### The biaxial strain in the (100) plane at which SiGe3O8 (P2) attains a prescribed density

This search seeks the biaxial strain in the (100) plane for which the density of SiGe3O8 (P2) equals 5.880 g/cm³ within 0.010 g/cm³. All runs are PBEsol calculations in VASP. Only the settings -2.25, -1.5, -0.75 and 0 % are available for calculation.

A first calculation at 0 % gives 5.853 g/cm³. The last result was too low. The relevant physical fact is that stretching a crystal usually lowers its density. Accordingly, -1.5 % was chosen next. This run gave 5.958 g/cm³. The target lies between the results at -1.5 % and 0 %. The next run is at -0.75 %, between the two, and gives 5.905 g/cm³. The settings -0.75 % and 0 % are neighbours among those available. The target of 5.880 g/cm³ lies between their results. Neither result is within the tolerance. The closer one comes from -0.75 %, with 5.905 g/cm³. A straight line between the two results reaches the target at about -0.39 %.